Tuning the change in volume per atom of ScInW2O8 (P-3m1) by pressure

For ScInW2O8 (P-3m1), the pressure is sought at which the change in volume per atom equals -11.2 % within 0.4 %. All runs use PBEsol in VASP. Of all possible settings, only 2, 4, 6 and 8 GPa are covered by calculations.

A first calculation at 2 GPa returns -4.8 %. Too high a value at the very first setting, which lies at one end of the range, leaves settings on one side only. Of these, 4 GPa is tried next and gives -8.2 %. A straight line through the last two runs reaches the target at about 5.8 GPa. The nearest available setting is 6 GPa, which gives -10.9 %. The search is complete after three runs, since the result lies within the tolerance.